Finding a crystal with a set ionisation energy among films with (110) faces that contain selenium

The question was which of 10 films with (110) faces that contain selenium has an ionisation energy of 5.15 eV, within 0.05 eV. We calculated the ionisation energy for one candidate at a time with PBEsol in Quantum ESPRESSO 7.5.

The mean nearest-neighbour distance of each candidate was already known from earlier calculations and is listed below.

```json
[
  {"candidate": "CdSe(110)", "crystal structure": "zinc blende", "film": "8.6 Å", "mean nearest-neighbour distance (Å)": 2.588},
  {"candidate": "PbSe(110)", "crystal structure": "rock salt", "film": "17.4 Å", "mean nearest-neighbour distance (Å)": 2.896},
  {"candidate": "Hg2SeS(110)", "crystal structure": "Pmc2_1", "film": "11.0 Å", "mean nearest-neighbour distance (Å)": 2.519},
  {"candidate": "Cd2SeS(110)", "crystal structure": "P4/mmm", "film": "5.5 Å", "mean nearest-neighbour distance (Å)": 2.654},
  {"candidate": "MgSe(110)", "crystal structure": "zinc blende", "film": "6.3 Å", "mean nearest-neighbour distance (Å)": 2.518},
  {"candidate": "Pb3SeS2(110)", "crystal structure": "I4/mmm", "film": "11.9 Å", "mean nearest-neighbour distance (Å)": 2.764},
  {"candidate": "Hg3SeS2(110)", "crystal structure": "–", "film": "12 Å, Se at the surface", "mean nearest-neighbour distance (Å)": 2.509},
  {"candidate": "Pb2TeSe(110)", "crystal structure": "Pmc2_1", "film": "12.7 Å", "mean nearest-neighbour distance (Å)": 2.948},
  {"candidate": "Pb5Se4S(110)", "crystal structure": "I4/mmm", "film": "12.1 Å", "mean nearest-neighbour distance (Å)": 2.857},
  {"candidate": "CaSe(110)", "crystal structure": "rock salt", "film": "4.2 Å", "mean nearest-neighbour distance (Å)": 2.761}
]
```

Among films with (110) faces that contain selenium, a larger mean nearest-neighbour distance had mostly gone with a lower ionisation energy in earlier results, and we chose candidates accordingly.

We started with MgSe(110), which gave 5.96 eV. Too high. The next candidate, Pb3SeS2(110), had a larger mean nearest-neighbour distance of 2.764 Å and came out at 4.40 eV. Joining the last two results by a straight line gave a mean nearest-neighbour distance of about 2.646 Å. We took Cd2SeS(110), the nearest remaining candidate at 2.654 Å, and got 5.29 eV. This was too high, so a crystal with a larger mean nearest-neighbour distance came next: CaSe(110), whose mean nearest-neighbour distance is 2.761 Å. It gave 4.91 eV. No crystal was found. The rule used for the search, together with the results up to that point, placed the required mean nearest-neighbour distance between 2.654 Å and 2.761 Å. None of the remaining candidates had a value there. Of the crystals computed, Cd2SeS(110) came closest, with 5.29 eV.